The task is to pick from 8 crystals of the CsCl type that contain zinc the one whose maximum zone-centre phonon frequency without LO shift comes within 5.0 cm⁻¹ of 143.4 cm⁻¹. Calculations with optB86b-vdW in VASP are run for one candidate at a time.

We start from what earlier calculations have already established, namely the volume per atom of each candidate, given in the table that follows.

| candidate | volume per atom (Å³) |
|---|---|
| LiZn | 14.463 |
| MnZn | 12.982 |
| HfZn | 17.546 |
| ZnCu | 12.738 |
| ZnAg | 15.634 |
| YZn | 22.242 |
| ZnAu | 15.775 |
| ZnFe | 12.173 |

Earlier results for crystals of the CsCl type that contain zinc show that volume per atom and maximum zone-centre phonon frequency without LO shift mostly move in opposite directions, so that a larger volume per atom tends to go with a smaller value of maximum zone-centre phonon frequency without LO shift. We use this to guide the choice among the candidates.

1. The search opens with ZnFe, whose maximum zone-centre phonon frequency without LO shift is 265.5 cm⁻¹.
2. This is too high, so we turn to a crystal with a larger volume per atom: HfZn, whose volume per atom is 17.546 Å³. It gives 164.9 cm⁻¹.
3. The value lies above the target, so the next candidate should have a larger volume per atom. We take YZn, with 22.242 Å³, and obtain 145.3 cm⁻¹.

With this result the search ends, since the crystal matches the target of 143.4 cm⁻¹.